# Finding a crystal with a target Young's modulus among crystals with the cubic perovskite structure

This section identifies a crystal among 8 crystals with the cubic perovskite structure whose Young's modulus equals 28.6 GPa within 7.0 GPa. Each candidate is calculated in turn with PET-OMAD-S in UPET. The following table collects the volume per atom of each candidate as obtained in earlier calculations.

| candidate | volume per atom (Å³) |
|---|---|
| BaSnO3 | 14.0 |
| SrTaO3 | 13.0 |
| RbCdCl3 | 27.7 |
| CaNbO3 | 12.6 |
| CsPbCl3 | 35.4 |
| RbMgF3 | 13.4 |
| CsPbBr3 | 40.5 |
| KHgCl3 | 28.4 |

The choice of candidates follows a trend seen in earlier results for crystals with the cubic perovskite structure. In these, a larger volume per atom usually comes with a lower Young's modulus.

Our first calculation, for RbMgF3, gives 110.3 GPa. Since the result is too high, the next candidate has a larger volume per atom. RbCdCl3 (27.7 Å³) gives 39.8 GPa. A linear estimate from the last two results places the target near a volume per atom of 30.0 Å³. The nearest remaining candidate, KHgCl3 with 28.4 Å³, yields 26.2 GPa. This makes it the crystal sought, and the search stops here.